Sought: the strain along [010] under uniaxial stress that gives LaLuY2O6 (Pm) a band gap of 4.33 eV ± 0.01 eV. Method: r2SCAN. Program: VASP. Calculations are available only at -3, -2, -1 and 0 %.

Starting at 0 %, the value obtained is 4.42 eV.

Run 1 was placed at a boundary setting and returned a value above the target. All remaining candidates lie on one side of it. The next run, at −2 %, returned 4.37 eV.

A straight line through the last two runs reaches the target at about −3.6 %. The nearest available setting is −3 %, which gives 4.31 eV.

The target 4.33 eV lies between the results for −3 % and −2 %, which are adjacent settings. Neither is within the tolerance. Of the two, −3 % is closer (4.31 eV). A straight line between them gives about −2.7 % for the target.